**Matching a required density within crystals of space group I4/mmm**

Which of 10 crystals of space group I4/mmm has a density of 13.62 g/cm³, to within 0.20 g/cm³? Each candidate is calculated in turn with r2SCAN+rVV10 in VASP 6.6.1. The mean atomic mass of each candidate is already known and is listed below.

<table>
<tr><th>candidate</th><th>mean atomic mass (u)</th></tr>
<tr><td>Al2SeO2</td><td>32.99</td></tr>
<tr><td>In</td><td>114.82</td></tr>
<tr><td>SrRh2Ge2</td><td>87.74</td></tr>
<tr><td>Al2Mo</td><td>49.97</td></tr>
<tr><td>Sn</td><td>118.71</td></tr>
<tr><td>Cu2Pd</td><td>77.84</td></tr>
<tr><td>Ti2Se2C</td><td>53.14</td></tr>
<tr><td>ZrFe2Si2</td><td>51.82</td></tr>
<tr><td>PtBi2</td><td>204.35</td></tr>
<tr><td>Ti2CS2</td><td>34.37</td></tr>
</table>

In earlier results for crystals of space group I4/mmm, those with a higher mean atomic mass have mostly had a higher density. This trend, which holds for crystals of space group I4/mmm, is used to guide the choice.

1. Starting with Ti2Se2C, the result is 4.52 g/cm³.
2. The value is below the target. The next candidate has a higher mean atomic mass: PtBi2, at 204.35 u, which gives 13.62 g/cm³.

That matches the target of 13.62 g/cm³, and the search stops after two runs.